Among 8 crystals of space group Pmn2_1, the aim is to find one with a mean nearest-neighbour distance of 2.63 Å, within 0.02 Å, by calculating the mean nearest-neighbour distance with PBE+D3(BJ) in CP2K 2026.2 for one candidate after another.

Listed below is the mean atomic mass of every candidate, which is known in advance.

<table>
<tr><th>candidate</th><th>mean atomic mass (u)</th></tr>
<tr><td>SrCaH4</td><td>22</td></tr>
<tr><td>Si2SnC</td><td>47</td></tr>
<tr><td>MgZnO2</td><td>30</td></tr>
<tr><td>Si2GeC</td><td>35</td></tr>
<tr><td>SnO</td><td>67</td></tr>
<tr><td>AlHO2</td><td>15</td></tr>
<tr><td>In2AsP</td><td>84</td></tr>
<tr><td>GaAgTe2</td><td>108</td></tr>
</table>

For crystals of space group Pmn2_1, earlier results indicate that the mean nearest-neighbour distance is mostly larger where the mean atomic mass is higher. The search uses this as a guide.

Calculated first, In2AsP gives 2.58 Å.

Next, because the value is too low, comes GaAgTe2, whose mean atomic mass of 108 u is higher. Its result is 2.63 Å.

So GaAgTe2, with 2.63 Å, is the crystal sought, found after two runs.